Problem: at which thickness of a film with (001) faces does the ionisation energy of Na3SbSe4 (I-43m) reach 5.719 eV, to within 0.009 eV? This is answered by calculations with revPBE+D3(BJ) in CP2K. Structural relaxation had been carried out beforehand with PBEsol. Calculations can only be run at the following settings: 7.4, 11.1, 14.8 and 18.5 Å.

At 11.1 Å the result is 5.802 eV. The value is above the target. With a single run the direction is unknown, so we try 18.5 Å, which gives 5.715 eV. The result agrees with the target of 5.719 eV within the tolerance, so no further runs are needed.